# Crystals that contain magnesium screened for a target band gap

From a set of 11 crystals that contain magnesium, a crystal with a band gap of 1.9 eV (tolerance 0.1 eV) is sought. The calculations are carried out with LDA in SIESTA, for one candidate at a time.

For each candidate, the mean nearest-neighbour distance is available from earlier work and appears in the table below.

| candidate | structure | mean nearest-neighbour distance (Å) |
|---|---|---|
| MgZn3Bi2S | P4/mmm | 2.73 |
| Ca3MgSe4 | Imm2 | 2.75 |
| CaMg14Ta | P-6m2 | 3.01 |
| MgZnO2 | P3m1 | 1.95 |
| MgZn2S3 | Pmn2_1 | 2.33 |
| Mg2ZnAsP | P3m1 | 2.56 |
| Mg3SbH3 | Pm-3m | 2.59 |
| Mg2CdPt | P6_3/mmc | 2.66 |
| MgHgS2 | P6_3mc | 2.47 |
| Mg2Sc2Te2S3 | P-3m1 | 2.53 |
| Mg4ZrGeO8 | I-4 | 1.88 |

Previous results for crystals that contain magnesium suggest that the band gap is mostly smaller when the mean nearest-neighbour distance is larger, and the candidates are chosen accordingly.

1. MgZn3Bi2S is taken as the starting candidate, and its band gap is found to be 0.0 eV.
2. With the value too low, MgZnO2 is chosen next for its smaller mean nearest-neighbour distance of 1.95 Å. The calculation returns 1.9 eV.

This is close enough to the target of 1.9 eV, and the search concludes with this crystal after two runs.